Suppose we need a density of 4.28 g/cm³, within 0.50 g/cm³, and have 14 crystals of space group P4/mmm to choose from. Using PBE in VASP 6.6.1, we calculate the density of one candidate after another.

We already have the mean atomic mass for all of them, as listed below.

```
candidate,mean atomic mass (u)
EuBi2IO4,95.10
AlGaCo2,53.64
Li2Hf2O5,50.09
AlInPt5,159.60
NiCu,61.12
AlTlNi6N2,61.15
CsRbF2,64.09
Sr3Ta2SnO9,59.16
SrLi2TaNbO7,40.61
CoAg,83.40
ScBN2,20.95
FePt3,160.27
NbGaCd2O6,48.34
Ca2ScNbO6,31.40
```

Earlier results for crystals of space group P4/mmm show that those with a higher mean atomic mass mostly have a higher density. We use this to guide the choice.

1. We start with AlTlNi6N2. Its density comes out as 8.92 g/cm³.
2. The result is above the target, so we move to a lower mean atomic mass. The crystal ScBN2, at 20.95 u, gives 3.70 g/cm³.
3. Draw a straight line through the last two results: it reaches the target at a mean atomic mass of about 25.42 u. Among those left, Ca2ScNbO6 with 31.40 u is nearest. Its result is 3.96 g/cm³.

This crystal meets the target within the tolerance, and the search ends after three runs.